Goal: a lattice parameter a of 3.13 Å (tolerance 0.01 Å) for HfB2 (P6/mmm), by adjusting the share of Hf replaced by V. Method: PET-OMAD-S in UPET 0.3.1. Only the settings 0, 33.3, 66.7 and 100 % are open to me for calculations.

I began with a run at 66.7 %, which gave 3.03 Å. With the value too low and only one run done, I chose 100 % as a probe. It gave 2.98 Å. A straight line through the last two runs reaches the target at about 0 %. The nearest available setting is 0 %, which gave 3.13 Å. The result lies within the tolerance of the target, so no further runs are needed.

For reference, I collect every run from this section below, in the order they were carried out.

<table>
<tr><th>share replaced (%)</th><th>a (Å)</th></tr>
<tr><td>66.7</td><td>3.03</td></tr>
<tr><td>100</td><td>2.98</td></tr>
<tr><td>0</td><td>3.13</td></tr>
</table>